The target is an electron affinity of 3.703 eV, within 0.060 eV, among 12 films that contain aluminium. Each candidate's electron affinity is calculated in turn with r2SCAN in GPAW 26.7.0. Structure relaxation was done earlier, with PBE. Below is the band gap of each candidate, taken from earlier calculations.

| candidate | crystal structure | film | band gap (eV) |
|---|---|---|---|
| Al2BiAs(11-20) | R3m | 8.6 Å | 1.0 |
| Ga3AlN4(010) | Cm | 8.0 Å | 2.3 |
| AlInAsP(11-20) | R3m | 12.4 Å | 1.4 |
| GaAlP2(11-20) | P3m1 | 9.7 Å | 2.0 |
| Al2GaBiO6(0001) | – | 9 Å, Bi at the surface | 4.1 |
| AlAs(110) | zinc blende | 4.1 Å | 2.3 |
| AlGa2P2N(100) | Imm2 | 7.3 Å | 0.8 |
| AlGaB2N4(11-20) | P3m1 | 7.2 Å | 2.4 |
| AlCuTe2(110) | I-42d | 10.8 Å | 1.2 |
| AlN(11-20) | wurtzite | 9.4 Å | 3.5 |
| Al4GaAs5(100) | Imm2 | 8.1 Å | 1.5 |
| AlGa2In3As3P3(10-10) | P31m | 18.5 Å | 1.1 |

For films that contain aluminium, earlier results show a smaller electron affinity mostly in those with a larger band gap. The search follows this. I started with GaAlP2(11-20). Its electron affinity comes out as 3.924 eV. The result is above the target, so I took Ga3AlN4(010), with a larger band gap of 2.3 eV. It gives 3.714 eV. So this crystal is the one that was wanted, and no further candidates need to be checked.